The task: find the share of As replaced by P at which GaInAs2 (R3m) has a lattice parameter c of 7.04 Å, within 0.01 Å. We calculate with PBEsol in VASP. We restrict the search to 0, 16.7, 66.7, 83.3 and 100 %, since these are the only settings at which a run is possible.

The first run, at 83.3 %, gives 7.00 Å. Too low. With only one run we lack a direction, so we calculate at 66.7 % and find 7.04 Å. This is within the tolerance, so the search stops here.